Crystals of space group I-42m: which one has the wanted minimum direct gap

Among 10 crystals of space group I-42m, one with a minimum direct gap of 1.702 eV is sought, within 0.100 eV. The candidates are calculated one by one with LDA in FLEUR. Before these calculations, all structures had been relaxed with PBEsol. For every candidate, the mean atomic mass is already available. The list follows.

| candidate | mean atomic mass (u) |
|---|---|
| Zr2HfTiO8 | 45 |
| Al4SbAs3 | 57 |
| ZrHf2TiS8 | 63 |
| SrTi2PbO6 | 49 |
| ZrHf2TiO8 | 52 |
| LaYSc2O6 | 41 |
| ZrHf2TiSe8 | 94 |
| LaSc2BiO6 | 53 |
| SrCaTi2O6 | 32 |
| HfTiSn2O8 | 49 |

The choice of candidate relies on earlier results for crystals of space group I-42m. In those results, the minimum direct gap is mostly smaller where the mean atomic mass is higher.

The first candidate is HfTiSn2O8. Its minimum direct gap comes out as 2.435 eV. This lies above the target. Next is Al4SbAs3, whose mean atomic mass is higher, at 57 u. Its result is 1.017 eV. The linear estimate for the mean atomic mass is about 53 u. Of the remaining crystals, LaSc2BiO6 is closest, at 53 u. The value is 2.241 eV. The search stops with no crystal found. To fit, a crystal would need a mean atomic mass of at least 53 u and at most 57 u. This follows from the results of three runs and from the rule used to pick candidates. No remaining candidate has such a mean atomic mass. The nearest value came from LaSc2BiO6, which has 2.241 eV.